**Locating a desired maximum gap near the Fermi level among point defects in crystals that contain zinc**

This section looks among 11 point defects in crystals that contain zinc for one whose maximum gap near the Fermi level lies within 0.10 eV of 1.70 eV. Each candidate was calculated in turn with HSE06 in VASP. The table below lists the distance to the site's neighbours of each candidate, taken from earlier calculations.

<table>
<tr><th>candidate</th><th>crystal structure</th><th>defect</th><th>mean distance to neighbours (Å)</th></tr>
<tr><td>ZnSiP2</td><td>I-42d</td><td>25% Sn</td><td>2.471</td></tr>
<tr><td>ZnHgSeS</td><td>Cm</td><td>25% Au, −3% biaxial strain in the (10-10) plane</td><td>2.526</td></tr>
<tr><td>ZnS</td><td>P6_3mc</td><td>Hg-doped, cell of 32 atoms</td><td>2.512</td></tr>
<tr><td>ZnSnSb2</td><td>I-42d</td><td>Ge-doped, cell of 40 atoms</td><td>2.675</td></tr>
<tr><td>ZnCdSn2As4</td><td>I-4</td><td>Al-doped, cell of 40 atoms</td><td>2.492</td></tr>
<tr><td>Zn2PN3</td><td>Cmc2_1</td><td>25% Sb</td><td>1.958</td></tr>
<tr><td>MgZnO2</td><td>I-42d</td><td>25% Li, +0.75% biaxial strain in the (001) plane</td><td>2.007</td></tr>
<tr><td>ZnSnP2</td><td>I-42d</td><td>25% Br</td><td>2.891</td></tr>
<tr><td>ZnSiO3</td><td>R3m</td><td>4.76% N</td><td>1.820</td></tr>
<tr><td>KZn2BBr2O3</td><td>R32</td><td>Cd-doped, cell of 63 atoms</td><td>2.176</td></tr>
<tr><td>ZnTe</td><td>zinc blende</td><td>6.25% Cl</td><td>2.683</td></tr>
</table>

Earlier results for point defects in crystals that contain zinc show that those with a larger distance to the site's neighbours mostly have a smaller maximum gap near the Fermi level, and I used this to guide the choice.

I began with Hg-doped ZnS, which gave 2.99 eV. With the result too high, a larger distance to the site's neighbours was called for, and ZnSnP2 with 25% Br (2.891 Å) came next, giving 0.63 eV. I estimated the required distance to the site's neighbours at about 2.719 Å with a straight line through the last two points. ZnTe with 6.25% Cl, at 2.683 Å, was the closest match left and gave 1.88 eV. I found no crystal that meets the target of 1.70 eV. Judging by the values obtained and by the rule used to choose candidates, the sought crystal would have a distance to the site's neighbours from 2.683 Å to 2.891 Å. None of the candidates not yet computed lies in this interval. Of those computed, ZnTe with 6.25% Cl came closest, with 1.88 eV.